**Search among crystals of four elements for a specified value of the bulk modulus**

Among 12 crystals of four elements, the one with a bulk modulus of 199.0 GPa, within 7.0 GPa, is sought. The bulk modulus is calculated for one candidate at a time with PBEsol in VASP.

Values of mean nearest-neighbour distance from earlier calculations are given below for all candidates.

| candidate | mean nearest-neighbour distance (Å) |
|---|---|
| YSc2GaN4 (Pmmm) | 2.2019 |
| ScInAg2S4 (P2/m) | 2.3836 |
| Cs2CdPbF6 (Fm-3m) | 2.4581 |
| Al6Sb3AsP2 (Pmm2) | 2.4812 |
| KNa5Au2O2 (I4/mmm) | 2.5033 |
| Zn2Cd2TeS3 (P3m1) | 2.4400 |
| Sc3Al3InN7 (I4mm) | 2.0462 |
| Na4MgCdCl8 (P2/m) | 2.6173 |
| Zr3Al3NiCu2 (P-62m) | 2.5583 |
| Ti2SnBrN3 (P4/mmm) | 2.2076 |
| Zn2AlCuS4 (I-42m) | 2.2823 |
| Ga2InAsP2 (Cm) | 2.3985 |

For crystals of four elements, a larger mean nearest-neighbour distance has been found in earlier results to go mostly with a lower bulk modulus, and the selection was guided accordingly. Starting with Cs2CdPbF6, a value of 53.8 GPa is obtained. This result is too low, so a crystal with a smaller mean nearest-neighbour distance is taken next: Sc3Al3InN7, with a mean nearest-neighbour distance of 2.0462 Å. It gives 211.9 GPa. As the value exceeds the target, a candidate with a larger mean nearest-neighbour distance is chosen, namely YSc2GaN4 (2.2019 Å), which yields 197.9 GPa. This crystal is thus the one sought, and no further candidates were calculated. In total, three runs were made.